# VO2 (Pnma): finding the right biaxial strain in the (001) plane for a target volume per atom

Task: tune the biaxial strain in the (001) plane until VO2 (Pnma) has a volume per atom of 11.447 Å³, within 0.010 Å³. All runs are PET-OMat-S in UPET 0.3.1. The available settings are limited to 0, +1.5, +3 and +4.5 %, and the answer must be sought among these.

We started at +3 % and got 11.542 Å³. The value so far is too high. Since stretching a crystal usually gives it more volume, the next run uses +1.5 %, which gives 11.446 Å³. This falls within the tolerance of the target, and the search ends after two runs. By interpolation between runs, 11.447 Å³ exactly would sit at about +1.52 %.